Finding the biaxial strain in the (001) plane at which SnSiO4 (F222) reaches a target band gap

Target: a band gap of 2.44 eV for SnSiO4 (F222), within 0.01 eV. Setting to vary: biaxial strain in the (001) plane. Each value is calculated with PBE in GPAW. The setting is limited to a fixed set. It can take -3, -2, -1 and 0 %, and nothing in between.

Starting at -1 % gives 2.48 eV. The result lies above the target. To see which way to move, we run at -2 %. The value there is 2.43 eV. This is within the tolerance. The search ends after two runs.